## Picking a crystal by its ionisation energy from films that contain antimony

Which of 10 films that contain antimony has an ionisation energy of 5.035 eV, within 0.030 eV? The ionisation energy is calculated with PBE in VASP, one candidate at a time.

Previous calculations provide the band gap for each candidate, shown in the table.

```
candidate            crystal structure                    film  band gap (eV)
Li3Sb(0001)                   P6_3/mmc                  16.7 Å          0.738
Ga2In3Sb2As3(11-20)                R3m                   4.4 Å          1.288
CoSbS(001)                       P2_13                  11.7 Å          0.155
Ga3Sb2As(100)                     Imm2                   6.4 Å          0.193
In4BiSbP2(11-20)                     –  9 Å, Bi at the surface          0.798
Bi2Sb2Te5Se(010)                    Cm                   8.6 Å          0.913
AlInSbN(11-20)                    P3m1                   3.9 Å          1.413
Al2Ga2InSb5(100)                  Imm2                   8.9 Å          0.769
CdSb2(100)                      Pna2_1                  11.3 Å          0.795
GaIn2Sb2As(010)                     Cm                   4.5 Å          1.151
```

Earlier results for films that contain antimony show that those with a larger band gap mostly have a higher ionisation energy. This guides the choice of candidates.

First run: AlInSbN(11-20), giving 5.079 eV.

The value exceeds the target, so the next candidate has a smaller band gap. Ga2In3Sb2As3(11-20), at 1.288 eV, gives 5.036 eV.

The crystal fits the target 5.035 eV. The search is finished.